The aim of this part of the work was to locate the strain along [110] under uniaxial stress for which the uniaxial stress of NbRu (P4/mmm) equals −0.752 GPa within a tolerance of 0.200 GPa. The calculations were carried out with PBEsol in VASP 6.6.1. Since runs are possible only at -1, -0.5, +0.5 and +1 %, the answer is restricted to these values.

An initial calculation at −1 % yields −1.682 GPa. It is known that more stretching needs more tensile stress. As the current result was too low, this pointed to +0.5 % as the next setting, and the run there gave 0.848 GPa. The straight line defined by the last two results crosses the target at approximately −0.45 %, so the next run was made at −0.5 %, the nearest available setting. It yields −0.839 GPa. This value lies within the tolerance, so the search was complete after three runs.